### Selecting one of the crystals that contain rubidium by its band gap

Which of 8 crystals that contain rubidium has a band gap of 1.21 eV, within 0.10 eV? To answer this, I calculated the band gap of one candidate after another with r2SCAN+D3(BJ)-ATM in the unnamed plane-wave code. I took the geometries from a prior relaxation with PBE. The mean atomic mass of each candidate is already known and is listed in the following table.

\begin{tabular}{lrr}
\hline
candidate & structure & mean atomic mass (u) \\
\hline
CsRbHgPdI6 & I-4m2 & 128.7 \\
Rb2HfI3Cl3 & Fmm2 & 92.9 \\
Rb2HfCl6 & Fm-3m & 62.5 \\
CsRbHgPdI6 & P4/nmm & 128.7 \\
Rb2HfI2Cl4 & I4/mmm & 82.8 \\
Rb2BrF & P4/mbm & 67.5 \\
Rb2HfI6 & Fm-3m & 123.4 \\
Rb2HfI5Cl & I4mm & 113.3 \\
\hline
\end{tabular}

I picked the next candidate using a trend seen in earlier results for crystals that contain rubidium, where those with a higher mean atomic mass mostly have a smaller band gap.

For the first candidate, Rb2HfI2Cl4, the calculation gives 3.53 eV. Because this is too high, I picked CsRbHgPdI6 (I-4m2) next, with a higher mean atomic mass (128.7 u). The calculation yields 1.16 eV. This crystal is therefore the one I was looking for.